We want the minimum direct gap of AlSb (zinc blende) at 1.121 eV, within 0.010 eV. Calculations with PBE+SOC in VASP tell us which pressure achieves this. Here the calculation accepts only a few settings, namely 0, 0.5, 1 and 2 GPa.

We begin at 1 GPa, which gives 1.196 eV. The value lies above the target. A single run gives no direction, so we add a second run at 2 GPa, which gives 1.335 eV. A straight line through the last two runs reaches the target at about 0.46 GPa. The nearest available setting is 0.5 GPa, which gives 1.124 eV. The result matches 1.121 eV within the tolerance, which ends the search.

We now collect the runs above in one table, keeping the order in which they ran.

| pressure (GPa) | minimum direct gap (eV) |
|---|---|
| 1 | 1.196 |
| 2 | 1.335 |
| 0.5 | 1.124 |